Searching among crystals that contain iridium for a target formation energy

We want a crystal with a formation energy of −0.5792 eV/atom, within 0.0400 eV/atom, from a list of 13 crystals that contain iridium. Method: LDA, program: SIESTA, one candidate per run. Each candidate's mean nearest-neighbour distance is known from previous calculations and listed below.

```json
[
  {"candidate": "PtIr (R-3m)", "mean nearest-neighbour distance (Å)": 2.71},
  {"candidate": "PdIrGe2 (P2_1)", "mean nearest-neighbour distance (Å)": 2.57},
  {"candidate": "TaIrSi2 (Pmc2_1)", "mean nearest-neighbour distance (Å)": 2.40},
  {"candidate": "CuIrMo2 (Pmm2)", "mean nearest-neighbour distance (Å)": 2.66},
  {"candidate": "RhIr (R-3m)", "mean nearest-neighbour distance (Å)": 2.67},
  {"candidate": "InIrBi (half-Heusler)", "mean nearest-neighbour distance (Å)": 2.80},
  {"candidate": "HfIr2WO8 (Pmmm)", "mean nearest-neighbour distance (Å)": 1.97},
  {"candidate": "BaIr2B2 (I4/mmm)", "mean nearest-neighbour distance (Å)": 2.36},
  {"candidate": "BaTiGaIr (F-43m)", "mean nearest-neighbour distance (Å)": 2.89},
  {"candidate": "Ti2CuIr (P2_1/m)", "mean nearest-neighbour distance (Å)": 2.52},
  {"candidate": "Al4NiIr2Ru (Cmmm)", "mean nearest-neighbour distance (Å)": 2.52},
  {"candidate": "CoCuRhIr (P3m1)", "mean nearest-neighbour distance (Å)": 2.53},
  {"candidate": "AlIr3Pb2I2 (Imm2)", "mean nearest-neighbour distance (Å)": 2.74}
]
```

For crystals that contain iridium, past results show mean nearest-neighbour distance and formation energy mostly rising together: a larger mean nearest-neighbour distance, a higher formation energy. That steers the search.

First candidate: PdIrGe2, with a formation energy of −0.2558 eV/atom. The last result is above the target, so the search moves to a smaller mean nearest-neighbour distance. TaIrSi2, with 2.40 Å, gives −0.3647 eV/atom. From a straight line through the last two results, we'd want a mean nearest-neighbour distance near 2.07 Å. HfIr2WO8 comes nearest (1.97 Å) and gives −2.1997 eV/atom. A straight line through the last two results puts the target at a mean nearest-neighbour distance of about 2.35 Å. Of those left, BaIr2B2 (2.36 Å) is closest, and it gives −0.5619 eV/atom. So this crystal is the one the search was after. Done after four runs.